Tuning the volume per atom of TiReGe (P-62m) by strain along [11-20] under uniaxial stress

Which strain along [11-20] under uniaxial stress gives TiReGe (P-62m) a volume per atom of 15.35 Å³, within 0.01 Å³? Runs with PBE in VASP 6.6.1 are used to find it. Runs are available only at -1, 0, +1 and +2 %.

At 0 %, the first run gives 15.25 Å³. So far the result is too low. Because stretching a crystal usually gives it more volume, the search moved to +1 %. That run gave 15.31 Å³. A straight line through the last two runs reaches the target at about +1.7 %. The nearest available setting is +2 %. It gives 15.36 Å³. No further runs are needed. The tolerance is met.